## Search over biaxial strain in the (0001) plane for a wanted density of SiO2 (P3_121)

What biaxial strain in the (0001) plane brings the density of SiO2 (P3_121) to 2.68 g/cm³, within 0.01 g/cm³? This was settled by calculations with PBE, using SIESTA 5.4.2. Only -1.5, -0.75, 0, +0.75 and +1.5 % are available as settings for these runs.

The first run, at 0 %, gave 2.61 g/cm³. Because the result so far was too low and stretching a crystal usually lowers its density, -0.75 % was chosen next. It gave 2.65 g/cm³. From a straight line through the last two runs, the target is expected at about -1.31 %. The closest available setting is -1.5 %, and it gave 2.68 g/cm³. With this result the target of 2.68 g/cm³ is reached within the tolerance, and the search was ended after three runs.